### Which biaxial strain in the (10-10) plane gives AuSn (NiAs type) the wanted density

At which biaxial strain in the (10-10) plane does AuSn (NiAs type) have a density of 10.863 g/cm³, within 0.020 g/cm³? The calculations below, done with PET-OMat-S in UPET 0.3.1, answer this. Runs are possible only at 0, +1, +2 and +3 %.

At 0 %, the first run gives 10.980 g/cm³. The value so far is too high. Since stretching a crystal usually lowers its density, the next run was +1 %, which gave 10.905 g/cm³. Drawing a straight line through the last two results puts the target near +1.6 %. I ran the nearest setting, +2 %, and got 10.827 g/cm³. No setting reaches the target of 10.863 g/cm³ within the tolerance. The target lies between the results for +1 % and +2 %, which are neighbouring settings, but neither result is close enough. The closest is +2 %, at 10.827 g/cm³. A straight line between the two results reaches 10.863 g/cm³ at about +1.5 %.